At which pressure does the band gap of GaN (wurtzite) reach 3.129 eV, within 0.020 eV? I answer this with G0W0@PBE calculations in VASP. For the structures, I used the result of a relaxation with PBE done before these runs. Only the following settings can be used for a run: 0, 2.5, 5, 7.5 and 10 GPa.

At 0 GPa, the first calculation yields 2.821 eV. Run one was made at the extreme setting and fell short of the target. With the remaining settings all on one side, 5 GPa came next. Its result was 3.065 eV. The direction was right, but the step fell short, so the next run is at 7.5 GPa. It yields 3.174 eV. No setting meets the target. Settings 5 GPa and 7.5 GPa are neighbours, and 3.129 eV falls between their results, yet both miss by more than the tolerance. I report 7.5 GPa as the closest, at 3.174 eV, and note that linear interpolation puts the target near 6.5 GPa.